Target: a strain normal to the plane of 1.138 % for Au2Pb (cubic Laves), within 0.300 %. Setting: biaxial strain in the (001) plane. Method: r2SCAN in VASP. The available settings are limited to -2, -1, +1 and +2 %.

We start at +1 %, which gives -1.253 %. So far the result is too low, and a crystal that is stretched in a plane usually gets thinner across it. That points to -2 %, and the run there gives 2.990 %. Drawing a straight line through the last two results puts the target near -0.7 %. We run the nearest available setting, -1 %, and get 1.248 %. Close enough to 1.138 %, so no further runs are needed.